Dependence of the volume per atom of SrAlGeH (P3m1) on biaxial strain in the (10-10) plane

The biaxial strain in the (10-10) plane required for the volume per atom of SrAlGeH (P3m1) to reach 18.50 Å³, within a tolerance of 0.04 Å³, is located by a series of PBEsol runs in VASP 6.6.1. Runs could be performed at -1, 0, +1 and +2 % only.

At 0 %, a value of 18.76 Å³ is obtained.

The current value was too high. Given that stretching a crystal usually gives it more volume, a run at -1 % was carried out, and 18.48 Å³ was found.

The tolerance is therefore satisfied, and the search was completed after two runs.

An interpolated setting of about -0.93 % is obtained for a value of exactly 18.50 Å³.